The aim is to find the thickness of a hydrogen-capped film with (110) faces at which GeSn (zinc blende) reaches a minimum direct gap of 1.231 eV, to within 0.060 eV. We use PBE+SOC calculations, run in GPAW. Before these calculations, all structures were relaxed with PBEsol. The workflow supports runs at 4.3, 6.5, 8.6 and 10.8 Å and at no other settings.

At 4.3 Å, the first run gives 1.831 eV. A first run at the outermost setting gave a value that was too high. The only way to go from there is toward the other end, so we tried 8.6 Å next and got 0.784 eV. The results at 4.3 Å and 8.6 Å bracket the target. We pick 6.5 Å, between the two, and get 1.191 eV. This meets the target of 1.231 eV within the tolerance, so no further runs are needed.